Among 15 crystals of space group Pm that contain sulfur, we seek one with a bulk modulus of 52 GPa (within 1 GPa). Candidates are calculated singly, with Stillinger-Weber in LAMMPS, until one meets this. Earlier calculations give the mean nearest-neighbour distance for every candidate, as set out in the following table.

| candidate | mean nearest-neighbour distance (Å) |
|---|---|
| Zn4Cd4TeSe3S4 | 2.4588 |
| Zn7HgS8 | 2.3502 |
| Cd10Te8SeS | 2.7240 |
| Cd5TeSe3S | 2.6053 |
| Zn5Hg3S8 | 2.3764 |
| Zn2Hg4Te3Se2S | 2.5680 |
| ZnCd2HgSe3S | 2.4980 |
| Hg6TeSe3S2 | 2.5909 |
| Zn2Hg2SeS3 | 2.4216 |
| ZnCd4HgS6 | 2.4651 |
| ZnCd7TeSe3S4 | 2.5262 |
| ZnHg3SeS3 | 2.4610 |
| Zn2CdHgSe2S2 | 2.4370 |
| Zn2Cd2SeS3 | 2.4199 |
| Hg4Se3S | 2.5856 |

Since earlier results for crystals of space group Pm that contain sulfur show the bulk modulus mostly to be lower when the mean nearest-neighbour distance is larger, the candidates are chosen with this in mind.

The search begins with ZnCd4HgS6, for which the calculation gives 64 GPa. As the result lies above the target, the next choice is Zn2Hg4Te3Se2S, with a larger mean nearest-neighbour distance of 2.5680 Å. It gives 52 GPa. Since this agrees with 52 GPa, the crystal sought has been found, after two runs.